## Search over pressure for a target lattice parameter a in AlS (P6_3/mmc)

This record follows a search for the pressure that brings the lattice parameter a of AlS (P6_3/mmc) to 3.5751 Å, within 0.0050 Å. All runs used optPBE-vdW in VASP 6.6.1. Calculations are available only at the following settings: 0, 1.5, 3 and 6 GPa.

A first calculation at 0 GPa yields 3.6017 Å. We know that pressure usually shortens the lattice parameters. With the value too high, the next run uses 1.5 GPa and gives 3.5741 Å. With this result the target of 3.5751 Å is met, and the search ends.